The aim is to find the strain along [001] under uniaxial stress at which BaSrZrTiO6 (Pmm2) has a volume per atom of 13.124 Å³, to within 0.007 Å³. Each trial setting is calculated with PBEsol using VASP. Runs are available at -2.4, -1.6, -0.8 and 0 % and at no other settings.

The search opens with a run at 0 %, which gives 13.265 Å³.

The value obtained so far is too high. Since stretching a crystal usually gives it more volume, the next run uses -0.8 %, which gives 13.218 Å³.

A straight line through the last two runs reaches the target at about -2.40 %. The nearest available setting is -2.4 %, which gives 13.119 Å³.

The result is close enough to the target of 13.124 Å³, and no further runs are needed.

All runs discussed so far are collected in the following table, in the order they were carried out.

```
strain (%)  volume per atom (Å³)
0                         13.265
-0.8                      13.218
-2.4                      13.119
```